### Selection of a crystal with a given maximum zone-centre phonon frequency without LO shift from crystals that contain aluminium

Which of 10 crystals that contain aluminium has a maximum zone-centre phonon frequency without LO shift of 393.80 cm⁻¹, within 20.00 cm⁻¹? The maximum zone-centre phonon frequency without LO shift is calculated with MACE-MPA-0 in MACE, one candidate at a time. The volume per atom of each candidate is known from earlier calculations and is listed in the following table.

| candidate | volume per atom (Å³) |
|---|---|
| Al2CoRu (I4/mmm) | 12.7 |
| AlInO3 (P6_3/mmc) | 11.2 |
| AlIn5Pt3 (P3m1) | 21.9 |
| AlGaIn5N7 (R3m) | 14.7 |
| Cr2AlCo (F-43m) | 11.9 |
| Al2GaInSe6 (Cm) | 26.6 |
| Al3AsP2 (P3m1) | 21.5 |
| Al6As3P2N (P3m1) | 20.3 |
| HfAlCN (R3m) | 10.8 |
| AlIn4Sb5 (R3m) | 34.8 |

Earlier results for crystals that contain aluminium show that a larger volume per atom mostly goes with a lower maximum zone-centre phonon frequency without LO shift. This is used to guide the choice of candidates.

The first crystal calculated is Al6As3P2N, with a maximum zone-centre phonon frequency without LO shift of 693.32 cm⁻¹. As the value lies above the target, Al2GaInSe6 is selected, having a larger volume per atom of 26.6 Å³. It gives 385.98 cm⁻¹. Accordingly, Al2GaInSe6 is the crystal sought, its value of 385.98 cm⁻¹ meeting the target of 393.80 cm⁻¹.